This search concerns 14 crystals of space group P2_1/m, of which one with a Debye temperature within 9 K of 421 K is to be found. Each candidate is evaluated separately in MACE with MACE-MPA-0.

The mean nearest-neighbour distance of each candidate is known from earlier calculations and is listed below.

| candidate | mean nearest-neighbour distance (Å) |
|---|---|
| ZrHfPdP | 2.576 |
| TiVO4 | 1.822 |
| NiPtSiGe | 2.375 |
| Ti2Ni2SiGe | 2.425 |
| CaMgH4 | 2.044 |
| HfMoS3 | 2.468 |
| ZrHfNbN3 | 2.220 |
| Y2O3 | 2.272 |
| Co2NiPd | 2.501 |
| FeCo2Pd | 2.505 |
| Pt2SiGe | 2.456 |
| AgMo | 2.671 |
| Cu2PdSn | 2.639 |
| Ta3NbC2 | 2.190 |

Earlier results for crystals of space group P2_1/m show that those with a larger mean nearest-neighbour distance mostly have a lower Debye temperature. This is used to guide the choice of candidates.

1. A first calculation for ZrHfPdP gave a Debye temperature of 298 K.
2. Being below the target, the result points to a smaller mean nearest-neighbour distance. For Y2O3 (mean nearest-neighbour distance 2.272 Å), the calculation gave 360 K.
3. A linear estimate from the last two points places the target near a mean nearest-neighbour distance of 1.973 Å. The closest remaining candidate is CaMgH4, at 2.044 Å, which yielded 542 K.
4. A straight line through the last two results put the target at a mean nearest-neighbour distance of about 2.196 Å. Of the remaining candidates, Ta3NbC2 came nearest (2.190 Å) and gave 422 K.

The target of 421 K is thereby met within the tolerance, and this crystal is identified as the one sought.